This section identifies which of 12 bromine-doped crystals that contain sulfur has a substitution energy of 0.8 eV, within 0.1 eV. The substitution energy is calculated for one candidate at a time with SevenNet-l3i5 in SevenNet 0.13.0.

From earlier calculations, the candidates have the following values of distance to the site's neighbours.

| candidate | crystal structure | defect | mean distance to neighbours (Å) |
|---|---|---|---|
| CdS2 | Pa-3 | Br-doped, cell of 24 atoms | 2.779 |
| GaInSeS | – | Br-doped, sheet, cell of 36 atoms | 2.804 |
| LiGaS2 | P-3m1 | Br-doped, cell of 36 atoms | 2.796 |
| CuBS2 | I-42d | Br-doped, cell of 32 atoms | 2.275 |
| MgZnS2 | P-4m2 | Br-doped, +1.5% biaxial strain in the (001) plane, cell of 32 atoms | 2.687 |
| Cd6Te2Se3S | P3m1 | Br-doped, cell of 36 atoms | 2.918 |
| Ag2HgGeTe3S | Cm | Br-doped, cell of 32 atoms | 2.978 |
| GeBi2Te2S2 | – | Br-doped, sheet, cell of 28 atoms | 3.177 |
| NiPS | P2_13 | Br-doped, cell of 24 atoms | 2.391 |
| Mg2SeS | P3m1 | Br-doped, cell of 32 atoms | 2.730 |
| Ga2Ag2TeS3 | C2 | Br-doped, cell of 32 atoms | 2.849 |
| ZnS | wurtzite | Br-doped, cell of 36 atoms | 2.646 |

The choice of candidates rests on a trend seen in earlier results for bromine-doped crystals that contain sulfur, where a larger distance to the site's neighbours mostly comes with a lower substitution energy.

The search begins with Br-doped Ga2Ag2TeS3, whose substitution energy comes out as 0.2 eV.

The value lies below the target. The search therefore moves to Br-doped ZnS, with a smaller distance to the site's neighbours of 2.646 Å, and obtains 0.3 eV.

Since the result is too low, Br-doped NiPS is chosen next for its smaller distance to the site's neighbours (2.391 Å). Its calculation yields 1.0 eV.

The search ended without a match. The results so far and the rule that guided the search place the wanted crystal at a distance to the site's neighbours between 2.391 Å and 2.646 Å, but none of the untried candidates lies in that range. The closest result was that of Br-doped NiPS, at 1.0 eV.